An electron affinity of 2.39 eV, within 0.10 eV, is wanted from one of 12 films that contain oxygen. Calculations with HSE06@PBE in GPAW 26.7.0 test the candidates one after another. The geometries come from an earlier relaxation with r2SCAN.

We already know the band gaps from earlier calculations. They are:

```
candidate      crystal structure    film  band gap (eV)
NaSbO3(100)                 Pnma  11.0 Å           2.49
ZnSn2O3(100)                C2/m   8.9 Å           2.74
Bi2SeO2(101)              I4/mmm   3.7 Å           2.37
GeSnO4(100)              P-42_1m   6.9 Å           3.40
Ba2MgSO6(110)              Fm-3m   8.2 Å           2.89
KClO3(11-20)                 R3m   8.6 Å           6.73
ZrSeO(100)                P4/nmm   3.6 Å           2.40
MgZnO2(11-20)               P3m1   6.5 Å           4.00
Ga2O3(0001)                 R-3c   6.7 Å           4.73
Zn2CdO3(100)              Cmc2_1  10.1 Å           2.36
NaNO2(010)                  Imm2   5.4 Å           4.47
HfO2(100)                 Pca2_1  10.4 Å           6.00
```

Among films that contain oxygen, those with a larger band gap mostly have a smaller electron affinity, according to earlier results. The search follows this. The first candidate is MgZnO2(11-20). Its electron affinity comes out as 3.22 eV. This lies above the target. We move to a larger band gap and pick Ga2O3(0001) (4.73 eV). It gives 3.47 eV. The result for Ga2O3(0001) moved away from the target, against the rule of thumb. So band gap is not all that counts. The search goes on. We need to come down, so we choose HfO2(100), whose band gap is larger, at 6.00 eV. This gives 2.34 eV. This crystal fits. No further candidate is needed.